At what biaxial strain in the (100) plane does BaSrTi2O6 (I4mm) reach an in-plane stress of 2.459 GPa, within 0.500 GPa? I addressed this with a series of PET-OMat-S calculations in UPET. Calculations can be carried out only at the following settings: -2, -1, +1 and +2 %.

The initial calculation at +2 % resulted in 4.213 GPa. The value obtained so far was too high. Since more stretching needs more tensile stress, I chose +1 % as the next setting, which gave 2.211 GPa. This lies within the tolerance around the target of 2.459 GPa, so I ended the search after two runs.